Using r2SCAN in VASP 6.6.1, I calculate the formation energy of 9 crystals that contain zirconium one by one until one comes to -0.9948 eV/atom, within 0.1000 eV/atom.

For each candidate, the mean nearest-neighbour distance is known from earlier work, and I collect the values in the following table.

| candidate | structure | mean nearest-neighbour distance (Å) |
|---|---|---|
| ZrTi2C3 | Immm | 2.197 |
| Zr2NbVO8 | I-4 | 1.957 |
| ZrSiO4 | Pmn2_1 | 1.859 |
| ZrTi2Pb3O9 | P4/mmm | 2.131 |
| ZrTiSe4 | P-4m2 | 2.621 |
| ZrPd4Si | P-6 | 2.594 |
| ZrSi3Ge2C2 | Amm2 | 2.055 |
| ZrIrSb | half-Heusler | 2.742 |
| ZrWO5 | I4mm | 1.873 |

To pick candidates, I rely on what earlier results show for crystals that contain zirconium: those with a larger mean nearest-neighbour distance mostly have a higher formation energy.

Starting with ZrPd4Si, I find -0.6316 eV/atom.

I need a lower value, so I go to a crystal with a smaller mean nearest-neighbour distance. For ZrTi2C3, with 2.197 Å, I get -0.9823 eV/atom.

So this crystal is the one I wanted, and I stop here.